The mean nearest-neighbour distance of AlCo (CsCl type) depends on the pressure. The setting at which it reaches 2.448 Å, within 0.001 Å, is located here by calculations with MEAM in LAMMPS. It should be understood that results can be obtained solely at 0, 1.5, 3 and 6 GPa.

Starting at 1.5 GPa, one obtains 2.469 Å. The value obtained so far is too high. Since pressure usually brings the atoms closer together, the next run is made at 6 GPa, which gives 2.448 Å. This result agrees with the target of 2.448 Å within the tolerance, and the search ends after two runs.